Finding the pressure at which ScInN2 (R3m) reaches a chosen volume per atom

The task in this exercise is to find the pressure that brings the volume per atom of ScInN2 (R3m) to 14.615 Å³, to within 0.050 Å³, using vdW-DF-cx as implemented in SIESTA. Calculations are available only at the following settings: 0, 2.5, 5 and 10 GPa.

The first run, at 10 GPa, gives 14.159 Å³. Physics tells us that pressure lowers the volume per atom. With the current value too low, the search moves to 2.5 GPa, which gives 14.842 Å³. The linear estimate from the last two runs is about 5.0 GPa. Taking the nearest setting, 5 GPa, we find 14.603 Å³. Here the result meets the target within the tolerance, and the search is complete after three runs.

All of the runs discussed in the steps above are summarised in the table that follows, in the order they were made.

```
pressure (GPa),volume per atom (Å³)
10,14.159
2.5,14.842
5,14.603
```